# Search over pressure for a chosen volume per atom of ZrSnSe4 (Cmmm)

The aim was to find the pressure at which the volume per atom of ZrSnSe4 (Cmmm) reached 25.34 Å³, within 0.10 Å³. Calculations with PET-OMAD-S in UPET were used. Runs were possible only at 0, 1.5, 3, 4.5 and 6 GPa.

The first run, at 0 GPa, gave 26.47 Å³.

The last value came out too high. As pressure lowers the volume per atom, the appropriate side was clear, and 1.5 GPa produced 25.85 Å³.

From a straight line through the last two points, the target lay at about 2.7 GPa. A run at the nearest available setting, 3 GPa, returned 25.32 Å³.

The result fell inside the tolerance, so no further runs were made. The search took three runs.

The runs were carried out in the following order.

| pressure (GPa) | volume per atom (Å³) |
|---|---|
| 0 | 26.47 |
| 1.5 | 25.85 |
| 3 | 25.32 |